Using VASP with PBEsol, we look for the biaxial strain in the (0001) plane at which the band gap of SiC (wurtzite) comes to 1.844 eV, to within 0.020 eV. Runs are possible only at -2, -1, 0, +1 and +2 %.

First run: 0 %, giving 2.116 eV. One point cannot show which way lowers the value, so a second run is made at -2 %: 1.839 eV.

This falls within the tolerance, so the search for 1.844 eV ends with two runs. By interpolation, the setting for exactly 1.844 eV is roughly -1.96 %.